Finding the strain along [001] under uniaxial stress that gives NbIr2RuO8 (Cmm2) a target uniaxial stress

Runs with MACE-MPA-0 in MACE 0.3.16 are to find the strain along [001] under uniaxial stress at which the uniaxial stress of NbIr2RuO8 (Cmm2) is 1.565 GPa, within 0.300 GPa. The settings are limited to -1.6, -0.8, +0.8 and +1.6 %.

Beginning at −1.6 %: −2.575 GPa. Because more stretching needs more tensile stress and the current value is too low, −0.8 % is tried next. It gives −1.369 GPa. The last two points, joined by a straight line, give about +1.15 %. Closest available is +0.8 %, giving 1.476 GPa. That meets the target of 1.565 GPa within tolerance after three runs. Search complete.